## Finding the pressure at which Mg2Si (antifluorite) reaches a target volume per atom

I search for the pressure that brings the volume per atom of Mg2Si (antifluorite) to 20.9 Å³ ± 0.1 Å³, calculating with PBE in CP2K. I can run calculations only at the following settings: 0, 1.5, 3, 4.5 and 6 GPa.

My first run is at 3 GPa. It gives 20.4 Å³.

Result so far: too low. It is known that pressure lowers the volume per atom, which points to 1.5 GPa. That run gives 20.9 Å³. The value is close enough to 20.9 Å³, so I end the search after two runs.